Calculations with rev-vdW-DF2 in VASP were used to determine at which pressure the density of GePbC2 (P3m1) comes to 8.53 g/cm³, within 0.02 g/cm³. Runs are available at 0, 1, 2 and 4 GPa and at no other settings, which means the setting in question can only be one of these.

Starting at 2 GPa, the calculation gives 8.35 g/cm³.

It is known that pressure raises the density. With the current value too low, this pointed the search toward 4 GPa, and the run there gave 8.52 g/cm³. Since the value is within the tolerance, the search ends at this run, having used two runs in total.